Task: find which of 11 crystals that contain oxygen has a density of 7.56 g/cm³, within 0.20 g/cm³. The density is calculated for one candidate at a time with BLYP+D4 in VASP 6.6.1. For guidance, the mean atomic mass of each candidate is known and tabulated here.

| candidate | structure | mean atomic mass (u) |
|---|---|---|
| FeO | WC type | 35.92 |
| BiClO | P4/nmm | 86.81 |
| BaZrO3 | cubic perovskite | 55.31 |
| Sr3SnO | Pm-3m | 79.51 |
| HfO2 | fluorite | 70.16 |
| KTaO3 | cubic perovskite | 53.61 |
| FeO | rock salt | 35.92 |
| NiO | rock salt | 37.35 |
| Al2O3 | P-6m2 | 20.39 |
| CaO | rock salt | 28.04 |
| SnO2 | fluorite | 50.24 |

Guiding rule, from earlier results for crystals that contain oxygen: the mean atomic mass and the density mostly rise together, so a higher mean atomic mass points to a higher density.

Al2O3 is calculated first and gives 3.35 g/cm³. Too low. Moving to a higher mean atomic mass, BaZrO3 (55.31 u) is calculated and yields 6.01 g/cm³. The last two results, joined by a straight line, point to a mean atomic mass of roughly 75.66 u. Next: Sr3SnO (79.51 u), result 4.79 g/cm³. Contrary to the guiding rule, Sr3SnO is further from the target. Other factors besides mean atomic mass are involved, and the search goes on. Since the result is below target, BiClO is chosen for its higher mean atomic mass of 86.81 u. It gives 7.60 g/cm³. That matches the target of 7.56 g/cm³, so this crystal is the one sought. The search is complete after four runs.